## A crystal with the wanted formation energy among crystals that contain potassium

Here is how I searched 15 crystals that contain potassium for a formation energy of −0.5050 eV/atom, within 0.0700 eV/atom. The runs used r2SCAN in VASP 6.6.1, one candidate at a time. Here is the mean nearest-neighbour distance of each candidate from earlier calculations.

```
candidate,structure,mean nearest-neighbour distance (Å)
K3TaV2O9,P4/mmm,2.069
CsK2Bi,Heusler,3.807
KLiCdTe2,I-4m2,3.052
Cs2K3NaTeO2,P-4m2,2.717
RbKSnI6,Pc,3.059
K2WBr6,Fm-3m,2.779
KGe2BiO6,I-42m,2.032
KBe2BO3F2,R-3c,1.590
K3Nb3B2O12,P-62m,1.843
K3SbS4,I-43m,2.662
KLaRu2O6,P4/mmm,2.117
KNaNb2O6,P4/mmm,2.149
KLiBi2O6,R3m,2.137
KMgScN2,P-4m2,2.304
KPH2SO3,Cm,1.489
```

Earlier results help here. For crystals that contain potassium, those with a larger mean nearest-neighbour distance mostly show a higher formation energy. So the mean nearest-neighbour distance guides the search.

1. I started with K3TaV2O9, which gave −2.5313 eV/atom.
2. Too low. Next was CsK2Bi, with a larger mean nearest-neighbour distance of 3.807 Å. The result was −0.5283 eV/atom.

This one fits, so I stopped here.